Among 13 crystals that contain aluminium, the aim was to find one whose effective electron mass is 0.303 mₑ, give or take 0.010 mₑ. Each candidate was calculated in turn with mBJ, using VASP. The crystal structures themselves come from an earlier relaxation with PBE.

Earlier calculations already give us the band gap for every candidate, listed here:

```
candidate,structure,band gap (eV)
Al6SbAs4P,R3,2.16
Al4GaIn3As2P6,Cm,1.84
Al2SiO5,Pnnm,7.12
Al2GaIn2Sb5,Cm,0.77
Al2GaIn2N5,Cm,2.04
YAlInN3,I4mm,1.80
Al4GaInN6,Pm,2.95
AlIn3O6,R3,3.39
ScAlBi2O6,P4/mmm,1.58
AlF3,R-3c,11.18
AlGa2P2N,P3m1,0.68
AlGa3In2N6,Pm,1.52
AlN,wurtzite,5.21
```

Earlier results for crystals that contain aluminium show that those with a larger band gap mostly have a larger effective electron mass, and I used that to guide the choice. For AlGa3In2N6, the first candidate, the effective electron mass came out as 0.193 mₑ. That is too low, so the next candidate had a larger band gap: AlIn3O6, at 3.39 eV. It gave 0.303 mₑ. This crystal fits the target, so no further candidates needed checking.